The question is at which pressure the lattice parameter a of ZrTi2VSi4 (Pmmm) reaches 3.545 Å, within 0.007 Å. We answer it with r2SCAN calculations in VASP 6.6.1. The settings we can actually compute are 0, 3, 6 and 12 GPa, and no others.

Starting from 3 GPa, we obtain 3.588 Å. We are too high at the moment. We know that pressure usually shortens the lattice parameters. That points to 12 GPa, which gives 3.532 Å. With the target between 3 GPa and 12 GPa, we pick 6 GPa in the middle range and get 3.567 Å. The two neighbouring settings 6 GPa and 12 GPa give results on either side of 3.545 Å, and both are outside the tolerance. 12 GPa is the nearer of the two, with 3.532 Å. If we connect the two results with a straight line, it meets 3.545 Å at about 9.8 GPa.